Out of 15 crystals of space group I-4, we look for one with a band gap of 1.76 eV, within 0.10 eV, and compute the band gap one candidate at a time with HSE06 in VASP 6.6.1.

We start with what we have, the mean atomic mass of every candidate:

| candidate | mean atomic mass (u) |
|---|---|
| MgHgGe2As4 | 84 |
| MgZnGaAgS4 | 49 |
| GeSnS4 | 53 |
| ZnAgAsO4 | 45 |
| TiGeO4 | 31 |
| ZnCdSi2As4 | 67 |
| Be2SiGeP4 | 30 |
| Be2SiSnSb4 | 81 |
| Zn4SiGeO8 | 35 |
| Be2SiGeAs4 | 52 |
| SiSnPb2Sb4 | 131 |
| ZnAgPO4 | 38 |
| Ga4SiGeSe2 | 67 |
| MgAg2SnTe4 | 109 |
| Zn2GaPN4 | 36 |

For crystals of space group I-4, earlier results tell us something useful: when the mean atomic mass is higher, the band gap is mostly smaller. So we let the mean atomic mass steer the search.

The first candidate is ZnAgPO4, which gives 3.53 eV. That is too high, so we pick a crystal with a higher mean atomic mass: ZnCdSi2As4, at 67 u, which gives 1.71 eV. So this is the crystal we are looking for, and we stop after two runs.